Which pressure brings the volume per atom of ScB2 (P6/mmm) to 9.93 Å³, give or take 0.01 Å³? Runs with PBE in GPAW settle it. The available runs cover 0, 1.5, 3 and 6 GPa and nothing in between.

The search opens at 3 GPa, where the result is 9.86 Å³. So far the result is too low, and pressure lowers the volume per atom. That points the search toward 0 GPa, where the value becomes 10.01 Å³. Drawing a straight line through the last two points puts the target near 1.6 GPa. The closest setting we can use is 1.5 GPa, and it yields 9.93 Å³. This lies close enough to the target to end the search.